# Using the strain along [0001] under uniaxial stress to bring the mean nearest-neighbour distance of AuSn (NiAs type) to a wanted value

Problem: at which strain along [0001] under uniaxial stress does the mean nearest-neighbour distance of AuSn (NiAs type) reach 2.824 Å, within 0.001 Å? We answer this with MS2 calculations in GPAW 26.7.0. Calculations are available only at the following settings: -1, -0.5, 0, +0.5 and +1 %.

At 0 %, the first result is 2.810 Å. Recall that stretching a crystal usually moves its atoms apart. The value so far being too low, the next run takes +1 %, and the result is 2.824 Å. Since this result is within the tolerance of the target, no further run is needed.